Using PBE in VASP 6.6.1, we searched for the strain along [1-100] under uniaxial stress at which GaInP2 (P3m1) has a mean nearest-neighbour distance of 2.4492 Å, within 0.0006 Å. Only -3, -2, -1 and 0 % are available as settings for the runs.

A first calculation at −3 % yields 2.4377 Å.

The current result is too low. Because stretching a crystal usually moves its atoms apart, the search moved to −2 %, which gave 2.4413 Å.

A straight line through the last two runs reaches the target at about +0.2 %. The nearest available setting is 0 %, which gives 2.4492 Å.

The result is close enough to 2.4492 Å, so no further runs were needed.